**The electron affinity of films that contain scandium: a search for a target value**

Our goal is an electron affinity of 2.800 eV, within 0.080 eV, and the candidates are 8 films that contain scandium. Each is calculated separately with HSEsol using the unnamed plane-wave code. Before these calculations, the crystal structures had been relaxed with a different method, namely PBEsol.

The band gap of every candidate is already known from earlier calculations, as the following table shows.

```
candidate           crystal structure    film  band gap (eV)
BaScIO2(100)                     Cmcm   9.1 Å            1.5
YScN2(010)                       C2/m   8.3 Å            1.2
YSc2In2N5(100)                   C2/m  18.7 Å            0.2
CuScO2(11-20)                P6_3/mmc   8.0 Å            3.4
ScZnAlO4(11-20)                   R3m   8.0 Å            4.7
YSc2N3(001)                      Immm   9.8 Å            1.0
YSc2InN4(100)                   I-4m2  11.6 Å            1.9
NaLi2Sc3N3Cl3(010)                 Cm  10.0 Å            3.5
```

For films that contain scandium, earlier results suggest that the band gap and the electron affinity tend to move in opposite directions: a larger band gap mostly comes with a smaller electron affinity. This guides the choice of candidates.

Our first calculation is for YScN2(010), and it returns an electron affinity of 2.200 eV. That result is too low, so a crystal with a smaller band gap comes next: YSc2In2N5(100), whose band gap is 0.2 eV. It gives 4.995 eV. If the last two results are joined by a straight line, the target falls at a band gap of about 1.0 eV. The nearest candidate still available is YSc2N3(001), at 1.0 eV, with a result of 3.192 eV. At this point the search comes to an end without finding the crystal it was after. Both the guiding rule and the earlier results indicate a band gap between 1.0 eV and 1.2 eV, but among the candidates not yet tried there is none whose band gap lies between these bounds. The closest of the computed values was that of YSc2N3(001), namely 3.192 eV.